## Effective hole mass search among crystals of space group Pmm2

Search among 11 crystals of space group Pmm2 for an effective hole mass of 0.438 mₑ (tolerance 0.020 mₑ). Each candidate run separately, PBEsol in GPAW.

Known values of minimum direct gap from previous calculations, per candidate:

```
candidate	minimum direct gap (eV)
Si11Ge	0.548
SrHf2SnO6	2.994
Al2In4As3P3	0.655
CsGeI2Br	0.524
MgZnSeS	1.962
Si7Ge5	0.386
Al4Sb3P	0.592
Zn8Te7Se	1.029
CaZrTiPbO6	3.007
ZrTiSnPbO6	2.099
Ga3AlAs4	0.723
```

Earlier results for crystals of space group Pmm2 show that a larger minimum direct gap mostly goes with a larger effective hole mass. This guides the choice of candidates here. Began with SrHf2SnO6, which gives 0.714 mₑ. Above target. The next candidate, ZrTiSnPbO6, has a smaller minimum direct gap of 2.099 eV and returns 0.476 mₑ. From the last two results, linearly, target at minimum direct gap ≈ 1.956 eV. MgZnSeS comes closest with 1.962 eV and gives 0.427 mₑ. This crystal fits. No further candidates checked.